**PtIr (C2/m): finding the pressure that gives the wanted volume per atom**

The question here is which pressure gives PtIr (C2/m) a volume per atom of 14.927 Å³, within 0.020 Å³. I calculated it with CHGNet 0.3.0 in the chgnet package. Runs are possible at 0, 2, 4, 6 and 8 GPa and at no other settings.

Starting at 6 GPa, I get 14.830 Å³. The result so far is too low. Since pressure lowers the volume per atom, I moved to 4 GPa, which gives 14.925 Å³. Done: 4 GPa gives 14.925 Å³, which is within tolerance, after two runs in total.